Looking through crystals that contain cadmium for a given volume per atom

Which of 11 crystals that contain cadmium has a volume per atom of 25.84 Å³, within 0.80 Å³? We calculate the volume per atom for one candidate at a time with PBE in VASP. The mean atomic mass needs no new calculation. The values for all candidates are these:

```
candidate,mean atomic mass (u)
Nb3Cd (P6_3/mmc),97.8
Mg5CdS6 (P2),35.5
ScCd (CsCl type),78.7
Be3CdO4 (P6/mmm),25.4
Mg2CdO3 (P4mm),34.8
Cd3Te (Cu3Au type),116.2
CdH2 (fluorite),38.1
CdCl (P4/mmm),73.9
CdHg3Se4 (Amm2),128.8
Cd5HgS6 (P3m1),79.6
BaCd3Se4 (P-62m),98.8
```

Within crystals that contain cadmium, earlier results show the mean atomic masses and volumes per atom mostly rising together, with a higher mean atomic mass usually meaning a larger volume per atom. This is what guides our choice.

We start with ScCd, which gives 22.28 Å³.

Since this falls short, the next candidate should have a higher mean atomic mass. We take Nb3Cd, with 97.8 u, and get 18.73 Å³.

Nb3Cd takes us further from the target, which the rule of thumb does not predict. The mean atomic mass alone does not decide the outcome, so the search goes on. To bring the result up, we choose CdHg3Se4, whose mean atomic mass is higher at 128.8 u. The calculation gives 30.66 Å³.

Going by a linear estimate through the last two results, the target lies at a mean atomic mass near 116.3 u. Among the remaining crystals, Cd3Te is closest with 116.2 u, and it gives 25.90 Å³.

This crystal meets the target of 25.84 Å³ within the tolerance, which ends the search after four runs.